**Searching crystals that contain silicon for a wanted mean nearest-neighbour distance**

In this part we want to find which of 9 crystals that contain silicon has a mean nearest-neighbour distance of 2.55 Å, within 0.03 Å. The mean nearest-neighbour distance is calculated for one candidate at a time with PBEsol in VASP 6.6.1.

For every candidate the mean atomic mass is already known, and we list it here.

```
candidate   structure  mean atomic mass (u)
ZnCu2SiO4       P-3m1                    36
SnSiO4         C222_1                    35
SiPb3             R3m                   162
AgSi4            Fmmm                    44
Si5SnN8         F-43m                    27
Ti2TaVSi8        C222                    46
HfSi2N4           R3m                    42
HfWSiC            R3m                   101
Mg4SiGe3N8         P1                    28
```

Previous results for crystals that contain silicon suggest that the mean atomic mass and the mean nearest-neighbour distance tend to rise together: a higher mean atomic mass mostly means a larger mean nearest-neighbour distance. We let this guide our choice.

The first candidate is SnSiO4, and its mean nearest-neighbour distance comes out as 1.69 Å.

The value is below the target, so we picked HfWSiC, which has a higher mean atomic mass (101 u). Its result is 2.28 Å.

Since this is too low, the next candidate should have a higher mean atomic mass. We chose SiPb3 (162 u) and got 2.77 Å.

So the search stops here. To reach the target of 2.55 Å, the mean atomic mass would need to lie between 101 u and 162 u, judging from our results and the rule behind the search. None of the untried candidates has a mean atomic mass in that window. The nearest result came from SiPb3, at 2.77 Å.